The question is which biaxial strain in the (010) plane gives Zn3CdTe2S2 (Cmm2) a mean nearest-neighbour distance of 2.450 Å, within a tolerance of 0.002 Å. Each step is a calculation with r2SCAN, carried out in GPAW 26.7.0. Runs are available at -2, -1, 0, +1 and +2 % and at no other settings.

To begin with, a run at -1 % gives 2.458 Å. It is known that stretching a crystal usually moves its atoms apart. Since the value found so far is too high, the search shifts accordingly to -2 %, where the result is 2.451 Å. The result sits close enough to the target to count as a hit, and the search finishes after two runs.